**Finding the biaxial strain in the (11-20) plane that gives Ni (hcp) a chosen volume per atom**

The question here is at which biaxial strain in the (11-20) plane the volume per atom of Ni (hcp) comes to 10.602 Å³, to within 0.007 Å³. Calculations with CHGNet 0.3.0 in the chgnet package are used to find it. Only the following settings can be computed: -2.4, -1.6, -0.8 and 0 %.

We begin at 0 %, which gives 10.736 Å³.

We know that stretching a crystal usually gives it more volume. With the current value too high, this points to -0.8 % as the next setting, and the run there gives 10.657 Å³.

Fitting a straight line to the last two points, we expect the target at roughly -1.36 %. The closest available choice, -1.6 %, yields 10.619 Å³.

Since the last step went the right way without going far enough, we take -2.4 %, further along. It yields 10.582 Å³.

Between -2.4 % and -1.6 % there is no further setting to try, and the target of 10.602 Å³ sits between their results without either one being close enough. We therefore report -1.6 %, whose result of 10.619 Å³ is the closer one. If the value changed linearly between the two, the target would be reached at about -1.97 %.